This search looks for the biaxial strain in the (100) plane that gives Co3NiCu4 (C2) an in-plane stress of 2.66 GPa, within 0.30 GPa. Each run is a calculation with EAM in LAMMPS 22 Jul 2025. Runs were possible at a fixed set of values, namely -1, -0.5, +0.5 and +1 %.

The search begins at +0.5 %, which gives 1.43 GPa. So far the value is too low. Physics tells us that more stretching needs more tensile stress. That points the search toward +1 %. The run there gives 2.72 GPa.

This meets the target closely enough, and the search ends. An exact 2.66 GPa would lie at about +0.977 %, if we interpolate between the runs.